For KTiCuN2 (P-4m2), the biaxial strain in the (001) plane is sought at which the volume per atom equals 15.271 Å³ to within 0.020 Å³. The volume per atom is calculated with LDA using SIESTA 5.4.2. The accessible settings are limited to -0.5, 0, +0.5 and +1 %, and the answer is therefore confined to these values.

A first calculation was made at 0 %. It gave 15.104 Å³.

It is known that stretching a crystal usually gives it more volume. As the present value is too low, the search moved to +1 %, which gave 15.337 Å³.

According to a linear estimate based on the last two runs, the target lies at about +0.72 %. The nearest possible setting is +0.5 %, and it gave 15.221 Å³.

The target of 15.271 Å³ is bracketed by the results for +0.5 % and +1 %, which are neighbours among the available settings. Both miss the tolerance, so no setting is accepted. The result for +0.5 % is the closest, at 15.221 Å³. By linear interpolation the target would be reached at about +0.72 %.